For Rh (fcc), the share of Rh replaced by Cu is sought at which the bulk modulus equals 169 GPa to within 5 GPa. Each run uses PBE in GPAW. The available settings are limited to 0, 25, 50 and 75 %.

The first run, at 0 %, gives 253 GPa. Settings on only one side remain after the first run, at an extreme setting, returned a value that is too high. Running 25 % next gives 217 GPa. A straight line through the two latest runs meets the target at roughly 58 %. The next run is therefore at 50 %, the nearest available setting, giving 184 GPa. The target is not yet reached in this direction. At 75 %, further on, the value is 160 GPa. None of the available settings gives a result within the tolerance. The target 169 GPa lies between the results of the neighbours 50 % and 75 %. The closer one is 75 %, at 160 GPa. A linear estimate places the target at about 66 %.

The following table collects every run described above, ordered as they were carried out.

```
share replaced (%)  bulk modulus (GPa)
0                                  253
25                                 217
50                                 184
75                                 160
```